The maximum atomic spin moment of MnAlGe (P4/nmm) should come to 3.543 μB, give or take 0.006 μB. We vary the biaxial strain in the (001) plane and compute the maximum atomic spin moment with HISS in the unnamed code. All crystal structures had been relaxed with PBEsol before these calculations. The available settings are -2.25, -1.5, -0.75 and 0 %. No other settings can be run.

A first calculation at 0 % returns 3.559 μB. The first run used an end setting and gave a value that was too high. Only settings on one side remain. The next is −0.75 %, which gives 3.530 μB. Between −0.75 % and 0 % there is no further setting to try. Their results enclose the target of 3.543 μB, yet neither meets the tolerance. The best is −0.75 %, at 3.530 μB. A linear estimate puts the target at about −0.41 %.